# Finding the biaxial strain in the (001) plane that gives VS2 (Pa-3) a chosen in-plane stress

What biaxial strain in the (001) plane brings the in-plane stress of VS2 (Pa-3) to 2.068 GPa? We accept anything within 0.500 GPa and find it with PBEsol calculations in GPAW 26.7.0. The settings we can run are -2, -1, +1 and +2 %, and those are the only ones available to us.

At +2 %, our first calculation comes out at 4.520 GPa.

The result is too high. It helps to recall that more stretching needs more tensile stress. Following that, we try -1 %, which gives -2.539 GPa.

If we draw a straight line through the last two points, it hits the target near +1.0 %. So we run at +1 %, the closest available setting, and get 2.359 GPa.

We can stop here. The run at +1 % gives 2.359 GPa, close enough to 2.068 GPa, and the search took three runs.

Here are all the runs described above, in the order they were made.

```
strain (%)  in-plane stress (GPa)
2                           4.520
-1                         -2.539
1                           2.359
```